Crystals that contain zinc: screening for a target maximum zone-centre phonon frequency without LO shift

This entry records a search among 13 crystals that contain zinc for one with a maximum zone-centre phonon frequency without LO shift of 350 cm⁻¹, to within 20 cm⁻¹. Candidates are calculated one after another using PET-MAD-S 1.6 in UPET 0.3.1. The candidates and their known values of the mean atomic mass are listed below.

| candidate | structure | mean atomic mass (u) |
|---|---|---|
| MgZnHF3 | Cmcm | 24.61 |
| ZnPb2TeSe2 | I4/mmm | 127.55 |
| RbZn2AsS | I-4m2 | 64.64 |
| LuYZnOs | F-43m | 129.87 |
| Zn3BeCd4Te8 | Pm | 104.72 |
| Zn2Hg2TeSe2S | P3m1 | 106.19 |
| Hf2ZnPd | Heusler | 132.19 |
| Zn3Hg2SeS4 | Imm2 | 80.45 |
| Lu6ZnSnC2 | P4/mmm | 125.79 |
| Zn3Cd2Te4Se | Imm2 | 101.03 |
| ZnBeS2 | P3m1 | 34.63 |
| ZnHgS2 | P3m1 | 82.52 |
| Zn3Be2SeS4 | I-4m2 | 42.14 |

Among crystals that contain zinc, a higher mean atomic mass has in earlier results mostly gone with a lower maximum zone-centre phonon frequency without LO shift, and the selection is made accordingly.

1. Starting with Zn3Cd2Te4Se, the result was 200 cm⁻¹.
2. The value lies below the target. The next calculation was for ZnHgS2, which has a lower mean atomic mass (82.52 u), and the result was 323 cm⁻¹.
3. Drawing a straight line through the previous two results pointed to a mean atomic mass of about 78.46 u. Among those left, Zn3Hg2SeS4 (80.45 u) was closest. Its result was 299 cm⁻¹.
4. For Zn3Hg2SeS4, the result moved in the wrong direction. This shows that the mean atomic mass is not all that matters. The search continues with the remaining candidates. As the value is too low, the search moved to a lower mean atomic mass, choosing Zn3Be2SeS4 (42.14 u). The calculation gave 597 cm⁻¹.
5. A linear estimate from the last two results placed the target at a mean atomic mass of about 73.89 u. The nearest candidate left was RbZn2AsS (64.64 u), which gave 352 cm⁻¹.

This identifies the crystal in question, and no further candidates were examined.